Searching antimony-doped crystals for a crystal with a wanted substitution energy

This search covers 12 antimony-doped crystals and targets a substitution energy of 3.55 eV within 0.10 eV. The substitution energy is calculated for each candidate in turn, with r2SCAN+rVV10 in VASP.

For each candidate, the change in volume per atom is already known from earlier calculations:

```
candidate   crystal structure                      defect  change in volume (%)
Sc2Ge2Te5               P-3m1  Sb-doped, cell of 36 atoms                -0.838
WSeS                    P-6m2  Sb-doped, cell of 24 atoms                 2.162
GeBi2Se4                  R3m  Sb-doped, cell of 28 atoms                 1.560
Si3Ge4Sn                P-43m  Sb-doped, cell of 32 atoms                -0.130
W2Te2SeS                 P3m1  Sb-doped, cell of 24 atoms                -0.172
TaWSe4                  P-6m2  Sb-doped, cell of 24 atoms                 4.268
NbMoTe2Se2              P-6m2  Sb-doped, cell of 24 atoms                 3.544
Ti2Te2C                I4/mmm  Sb-doped, cell of 25 atoms                -0.338
PtSnSe4                 P-3m1  Sb-doped, cell of 24 atoms                 0.296
CdH2O2                  P-3m1  Sb-doped, cell of 45 atoms                 2.540
Mo2Te2SeS                P3m1  Sb-doped, cell of 24 atoms                 4.434
WTe2                 P6_3/mmc  Sb-doped, cell of 24 atoms                -1.257
```

Since earlier results for antimony-doped crystals mostly pair a larger change in volume per atom with a higher substitution energy, we choose candidates accordingly.

Starting with Sb-doped WSeS, we obtain a substitution energy of 2.74 eV. The result is below the target. Next is Sb-doped NbMoTe2Se2, with a larger change in volume per atom of 3.544 %, giving 3.50 eV. This crystal is the one we were looking for, and the search ends here after two runs.